### The elastic constant C11 of crystals that contain niobium: a targeted search

Among 11 crystals that contain niobium, a crystal is sought whose elastic constant C11 equals 54 GPa to within 6 GPa. Candidates are calculated one after the other with PBE+D3(BJ) in the unnamed plane-wave code. The mean nearest-neighbour distance of each candidate is known from earlier calculations and is listed below.

| candidate | structure | mean nearest-neighbour distance (Å) |
|---|---|---|
| NbTeSe | P-6m2 | 2.70 |
| TaNbW2Se4S4 | P-6m2 | 2.50 |
| YNbSe4 | P-6m2 | 2.72 |
| NbS2 | CdI2 type | 2.47 |
| NbMoSe2S2 | P3m1 | 2.48 |
| NbSnS4 | P-3m1 | 2.52 |
| Nb2Te3Se | P3m1 | 2.72 |
| ScNbTe4 | P-6m2 | 2.85 |
| Nb2Mo2O11 | R-3m | 1.81 |
| NbTe2 | CdI2 type | 2.79 |
| NbWMo2S8 | P-6m2 | 2.42 |

Within crystals that contain niobium, earlier results show a lower elastic constant C11 mostly accompanying a larger mean nearest-neighbour distance, which guides the selection.

1. For Nb2Te3Se, the first candidate, the calculated elastic constant C11 is 96 GPa.
2. As the value exceeds the target, the next candidate is chosen with a larger mean nearest-neighbour distance. This is ScNbTe4 (2.85 Å), which yields 53 GPa.

Having reached the target after two runs, the search ends with this crystal.